# Adjusting biaxial strain in the (0001) plane to reach a chosen density in Bi2TeSe (P3m1)

Aim of this series: the biaxial strain in the (0001) plane giving Bi2TeSe (P3m1) a density of 8.36 g/cm³ within 0.01 g/cm³, found from runs with PBE+D3(BJ) in VASP. We could run the calculations at -1, 0, +1 and +2 %, and at no other settings.

The series began at 0 %, with a result of 8.30 g/cm³. The value so far was too low. Since stretching a crystal usually lowers its density, the next run used -1 %, on the side this pointed to, and gave 8.37 g/cm³.

The result lay within the tolerance, so the search stopped there. By interpolation between the runs, the setting for exactly 8.36 g/cm³ was about -0.86 %.